We searched 10 crystals of three elements for one with a formation energy of -1.96 eV/atom (within 0.06 eV/atom). Candidates were calculated one after another with PBE in Quantum ESPRESSO.

Earlier calculations had given the mean nearest-neighbour distance for every candidate, as shown in the following table.

```
candidate,structure,mean nearest-neighbour distance (Å)
MgZnO2,P-1,2.13
Ni4SiSn,P-6m2,2.40
Zn2SeS,F-43m,2.39
HgPbTe2,R-3m,3.15
Mg4MnS5,P3m1,2.45
LiRuP,P-62m,2.39
GaMo6P,Pm-3,2.51
SnIBr,P4/nmm,3.27
ScTi3N4,Pm-3m,2.15
HfGeN2,P4/mmm,2.28
```

Among crystals of three elements, a larger mean nearest-neighbour distance had mostly gone with a higher formation energy in earlier results, and we chose candidates accordingly.

We started with ScTi3N4, which gave -1.76 eV/atom. Too high. The next candidate, MgZnO2, had a smaller mean nearest-neighbour distance of 2.13 Å and came out at -1.98 eV/atom. That matched the target of -1.96 eV/atom, and no further crystals were checked.